We have 12 crystals of space group R3m to choose from. We want one with a bulk modulus of 55 GPa, give or take 1 GPa. Each candidate is calculated in turn with Stillinger-Weber in LAMMPS 22 Jul 2025. Here is the volume per atom of each candidate, as found in earlier calculations.

```
candidate     volume per atom (Å³)
ZnS                           19.7
ZnSe                          22.8
Cd3Hg2Te3Se2                  31.4
Hg7Se2S5                      25.9
ZnCd3Te3Se                    30.9
Hg5Te2Se2S                    29.6
Zn2TeS                        24.3
Cd7Se2S5                      25.6
Zn4CdTeSe4                    24.8
ZnCd3Te3S                     30.0
ZnHg4Te4Se                    31.4
Zn7Se2S5                      20.7
```

Earlier results for crystals of space group R3m show that those with a larger volume per atom mostly have a lower bulk modulus. We use this to guide the choice. We start with ZnS. The result is 80 GPa. That is too high. So next we pick a crystal with a larger volume per atom: Hg7Se2S5, at 25.9 Å³. It gives 63 GPa. From the last two results, a straight line points to a volume per atom of roughly 28.8 Å³. We take Hg5Te2Se2S, with 29.6 Å³, as the closest. It gives 49 GPa. After three runs, the search stops here without a match. The results so far, read together with the rule that guided the search, put the wanted volume per atom between 25.9 Å³ and 29.6 Å³. None of the untried candidates falls in that range. The closest result was for Hg5Te2Se2S, at 49 GPa.